## A target minimum direct gap among crystals of three elements

The task is to pick, from 9 crystals of three elements, one with a minimum direct gap of 2.490 eV, allowing 0.100 eV either way. The minimum direct gap of each candidate is calculated with MS0 in VASP, one at a time. The structures themselves come from an earlier relaxation with r2SCAN, not from the method used for the properties.

The table below gives the known mean atomic mass of each candidate.

| candidate | mean atomic mass (u) |
|---|---|
| MgZnTe2 (Pmc2_1) | 86 |
| LiAlO2 (P4_12_12) | 16 |
| MgZnS2 (Pmc2_1) | 38 |
| NaAlO2 (P4_12_12) | 20 |
| MgZnSe2 (Pmc2_1) | 62 |
| MgZnO2 (Pmc2_1) | 30 |
| Ru2SiGe (P2_1) | 76 |
| PtSnSe4 (Imma) | 105 |
| PtSnS4 (Imma) | 74 |

Earlier results for crystals of three elements show that those with a higher mean atomic mass mostly have a smaller minimum direct gap. We used this to guide our choice of candidates.

The calculation for NaAlO2, the first candidate, gives 4.391 eV. Since we are above the target, we look for a higher mean atomic mass. For MgZnSe2 it is 62 u, and the result is 2.534 eV. This is the crystal we were looking for, so the search ends here after two runs.